## Setting the in-plane stress of Ti4TeS7 (Pm) by varying the biaxial strain in the (001) plane

The task is to find the biaxial strain in the (001) plane at which Ti4TeS7 (Pm) has an in-plane stress of 1.4 GPa, to within 0.3 GPa. Each run uses PBE+D3(BJ) in VASP. Runs can only be done at -2, -1, +1 and +2 %. Nothing in between is available.

The search begins at +2 %, with a result of 3.0 GPa.
So far the result is too high. It is known that more stretching needs more tensile stress. This points to +1 % as the next setting, and it gives 1.5 GPa.
That is close enough to the target of 1.4 GPa, so the search stops here after two runs.